Effective electron mass across crystals that contain oxygen: looking for a match

Target: an effective electron mass of 0.54 mₑ, within 0.02 mₑ, among 10 crystals that contain oxygen. Calculations are MS2 in GPAW 26.7.0, one candidate per run. Geometries: relaxed earlier with PBEsol, then kept fixed for these calculations.

Listing the band gap of each candidate, taken from calculations done before:

```
candidate,structure,band gap (eV)
Li2HgGeO4,C222_1,1.7
Zr2HfO6,C2,4.8
KLaTi2O6,Fm-3m,2.2
Mg2ZnO3,I4/mmm,2.5
CaZn3O4,P-43m,1.5
MnGa2O4,spinel,1.0
Ge2N2O,Cmc2_1,3.1
Ga2CoO4,spinel,1.4
MgSnO3,R-3,3.1
ZrGeO4,P4/nbm,4.0
```

Previous results for crystals that contain oxygen link a larger band gap with a larger effective electron mass in most cases, and I choose the next candidate with that in mind.

I started with ZrGeO4 and got 1.03 mₑ. Above target. Next candidate: MnGa2O4, band gap 1.0 eV, which is smaller. It gives 0.25 mₑ. By a straight line through the last two points, the target lies at a band gap of about 2.1 eV. Of the candidates left, KLaTi2O6 is closest with 2.2 eV. It gives 0.58 mₑ. To bring the value down I chose Li2HgGeO4, whose band gap of 1.7 eV is smaller. Its result is 0.39 mₑ. The search turns up nothing further. What I have so far, together with the rule behind the search, places the wanted band gap between 1.7 eV and 2.2 eV. I have no untried candidate in that range. My closest result remains 0.58 mₑ, for KLaTi2O6.